For Si4Sn (Cm), an in-plane stress of −1.82 GPa is wanted, with a tolerance of 0.20 GPa. The biaxial strain in the (010) plane is changed from run to run, and the in-plane stress is calculated each time with PBE in VASP. Runs are restricted to a fixed set of settings, namely -1, -0.5, +0.5 and +1 %.

To begin with, a calculation is made at +1 %. It gives 1.63 GPa. The result obtained so far is too high. This can be corrected by using the fact that more stretching needs more tensile stress. On that basis +0.5 % is chosen, giving 0.83 GPa.

A linear estimate from the last two runs puts the target at about −1.16 %. Since the nearest setting that can be used is −1 %, the next run is made there. It gives −1.69 GPa. This is within the tolerance, so the search is complete.

In the following table, the runs are shown in the sequence in which they were made.

\begin{tabular}{lr}
\hline
strain (\%) & in-plane stress (GPa) \\
\hline
1 & 1.63 \\
0.5 & 0.83 \\
-1 & -1.69 \\
\hline
\end{tabular}